Locating a target band gap among crystals that contain indium

Among 14 crystals that contain indium, one with a band gap of 1.15 eV, within 0.06 eV, is sought. Candidates are calculated one at a time with PBEsol in VASP. For each candidate the mean nearest-neighbour distance is known from earlier calculations and appears in the following table.

```json
[
  {"candidate": "AlInO3", "structure": "R3c", "mean nearest-neighbour distance (Å)": 1.935},
  {"candidate": "InAs", "structure": "zinc blende", "mean nearest-neighbour distance (Å)": 2.638},
  {"candidate": "Ga2In2SbAsP2", "structure": "Cm", "mean nearest-neighbour distance (Å)": 2.475},
  {"candidate": "Ga5InSb2AsP3", "structure": "Pm", "mean nearest-neighbour distance (Å)": 2.426},
  {"candidate": "InCu2", "structure": "I4/mmm", "mean nearest-neighbour distance (Å)": 2.594},
  {"candidate": "Sc2Ga2InN5", "structure": "Imm2", "mean nearest-neighbour distance (Å)": 2.155},
  {"candidate": "InAuS2", "structure": "R-3m", "mean nearest-neighbour distance (Å)": 2.353},
  {"candidate": "GaInCu2O4", "structure": "Imm2", "mean nearest-neighbour distance (Å)": 1.893},
  {"candidate": "In3Au3Bi2N2", "structure": "P4mm", "mean nearest-neighbour distance (Å)": 2.402},
  {"candidate": "Al3In2AsP4", "structure": "R3m", "mean nearest-neighbour distance (Å)": 2.404},
  {"candidate": "In5Ni2AuPd2", "structure": "Pm", "mean nearest-neighbour distance (Å)": 2.653},
  {"candidate": "InB5As6", "structure": "Pm", "mean nearest-neighbour distance (Å)": 2.106},
  {"candidate": "Al2GaInSb2AsP", "structure": "Cm", "mean nearest-neighbour distance (Å)": 2.491},
  {"candidate": "AlGaIn2Sb2As2", "structure": "Cm", "mean nearest-neighbour distance (Å)": 2.569}
]
```

Earlier results for crystals that contain indium show that those with a larger mean nearest-neighbour distance mostly have a smaller band gap. The choice of candidate follows this rule. The calculation for Al3In2AsP4, taken first, yields 1.27 eV. Since the result lies above the target, the next candidate should have a larger mean nearest-neighbour distance. The choice is Ga2In2SbAsP2 (2.475 Å), giving 0.00 eV. This result is too low, so a crystal with a smaller mean nearest-neighbour distance is taken next: Ga5InSb2AsP3, with a mean nearest-neighbour distance of 2.426 Å. It gives 0.22 eV. The results so far, together with the rule that guided the search, place the mean nearest-neighbour distance of the wanted crystal between 2.404 Å and 2.426 Å, yet no untried candidate falls in that interval. The closest result, 1.27 eV, belongs to Al3In2AsP4, and the search ends here after three runs.